Selection of a crystal with a required ionisation energy from films that contain magnesium

Which of 10 films that contain magnesium has an ionisation energy of 7.1 eV, to within 0.1 eV? Candidates are calculated one after another with HSE06@PBE in GPAW 26.7.0. All structures used here were previously relaxed with PBE.

For each candidate, the band gap is available from earlier work and appears in the table below.

| candidate | crystal structure | film | band gap (eV) |
|---|---|---|---|
| MgZnCdTe3(11-20) | P3m1 | 6.8 Å | 2.52 |
| MgH2(100) | rutile | 9.0 Å | 4.56 |
| Mg4ZnO5(001) | Immm | 22.6 Å | 3.45 |
| MgGeN2(11-20) | P3m1 | 9.7 Å | 1.86 |
| Mg2TeSe(001) | – | 12 Å, Se at the surface | 1.73 |
| MgCdSeS(11-20) | P3m1 | 8.4 Å | 2.94 |
| Mg4ZnS5(100) | C2/m | 21.2 Å | 2.37 |
| Mg2SeS(11-20) | P3m1 | 4.1 Å | 4.19 |
| MgZnO2(11-20) | R3m | 6.5 Å | 3.70 |
| MgSnAs2(110) | I-42d | 6.5 Å | 1.04 |

Among films that contain magnesium, earlier results indicate that a larger band gap mostly goes with a higher ionisation energy. The choice of candidates follows this trend.

For the first candidate, MgCdSeS(11-20), the calculation yields 6.7 eV.

With the value too low, MgZnO2(11-20) is chosen next for its larger band gap of 3.70 eV. The calculation returns 7.1 eV.

With this result inside the tolerance, the crystal sought has been found after two runs.